## Exercise: searching crystals that contain zinc for a wanted density

The task is to find, among 11 crystals that contain zinc, a crystal whose density is 5.955 g/cm³. A deviation of 0.200 g/cm³ is allowed. The calculations use PBEsol in GPAW 26.7.0, one crystal after another. Each candidate comes with a known mean atomic mass, shown in the table.

| candidate | mean atomic mass (u) |
|---|---|
| ZnAl (Cmmm) | 46.2 |
| ZnCu (Pmma) | 64.5 |
| MgZn2Au (Heusler) | 88.0 |
| Na2ZnGeO4 (C222_1) | 31.0 |
| ZnAg3 (Cu3Au type) | 97.2 |
| ZnSnBiP (I2_12_12_1) | 106.0 |
| ZnPtSeO (R3m) | 88.9 |
| ZnGa2Se4 (Aem2) | 74.4 |
| SrZnF4 (P4/mmm) | 38.2 |
| LaZn2SbO6 (R-3) | 48.7 |
| Zn3In2Pt3 (Pmm2) | 126.4 |

Earlier results for crystals that contain zinc show that those with a higher mean atomic mass mostly have a higher density. We use this to choose the next candidate.

We start with ZnCu. The result is 8.652 g/cm³. We are too high. A crystal with a lower mean atomic mass should help. SrZnF4 has 38.2 u and gives 4.871 g/cm³. Fit a straight line to the last two results. The target then lies at a mean atomic mass of roughly 45.7 u. So we take ZnAl, whose mean atomic mass is 46.2 u. It gives 4.823 g/cm³. The value for ZnAl went away from the target. The mean atomic mass is clearly not the only factor. The search continues. We are too low. A crystal with a higher mean atomic mass should help. LaZn2SbO6 has 48.7 u and gives 6.023 g/cm³. This crystal is the one we were looking for.